The question is at which biaxial strain in the (0001) plane the mean nearest-neighbour distance of MoN (NiAs type) reaches 2.179 Å, within 0.001 Å. This is answered by calculations with PET-OMat-S in UPET. The available settings are limited to 0, +0.75, +1.5 and +2.25 %.

At +1.5 %, a value of 2.190 Å is obtained. The value so far is too high. Since stretching a crystal usually moves its atoms apart, the next run uses +0.75 %, which gives 2.184 Å.

A straight line through the last two runs reaches the target at about +0.12 %. The nearest available setting is 0 %, which gives 2.179 Å. The result is close enough to the target of 2.179 Å, and three runs were needed in total.

All runs described above are listed below in the order in which they were carried out.

```
strain (%),mean nearest-neighbour distance (Å)
1.5,2.190
0.75,2.184
0,2.179
```